## Selecting from crystals of three elements by c-axis Drude plasma energy

We look for a crystal among 10 crystals of three elements with a c-axis Drude plasma energy of 5.473 eV, to within 0.200 eV. Each candidate is calculated separately, using r2SCAN in the unnamed code. For each candidate, the Fermi velocity is already available from earlier calculations. The values are as follows.

```
candidate  structure  mean Fermi velocity (×10⁵ m/s)
Nb2CuRu       I4/mmm                            4.62
ZrTiN2        P4/mmm                            7.39
TiTaN2         P-3m1                            3.50
NbGaN2          P3m1                            3.80
ZrWGe2         P-6m2                            3.91
HfNbC2         P-6m2                            3.22
NbWMo2        P4/mmm                            7.53
Al2CuRu       P4/mmm                            6.99
WMoGe           P3m1                            2.99
TiMoGe2         P4mm                            5.50
```

To choose the next candidate, the workflow relies on earlier results for crystals of three elements: in these, a higher Fermi velocity mostly comes with a higher c-axis Drude plasma energy.

1. For the first candidate, NbWMo2, the calculation gives 7.544 eV.
2. The result is above the target. We move to a crystal with a lower Fermi velocity, Nb2CuRu at 4.62 ×10⁵ m/s, and obtain 5.379 eV.

This is the crystal the search was looking for.